### Finding the pressure that gives Sb2TeS2 (I4/mmm) a chosen lattice parameter a

For Sb2TeS2 (I4/mmm), the lattice parameter a should reach 4.3620 Å, within 0.0060 Å. The task is to find the pressure at which this happens. Each run is a PET-MAD-S 1.6 calculation in UPET. Results can be computed for 0, 1.5, 3, 4.5 and 6 GPa, but not for any other setting.

The search begins at 0 GPa. Here the result is 4.4601 Å. So far the result is too high. Since pressure usually shortens the lattice parameters, the next setting should be 1.5 GPa. The run with 1.5 GPa gives 4.4225 Å. A linear estimate from the last two runs puts the target near 3.9 GPa. The closest setting I can use is 4.5 GPa. The result there is 4.3622 Å. This result is within the tolerance of the target. The search ends here.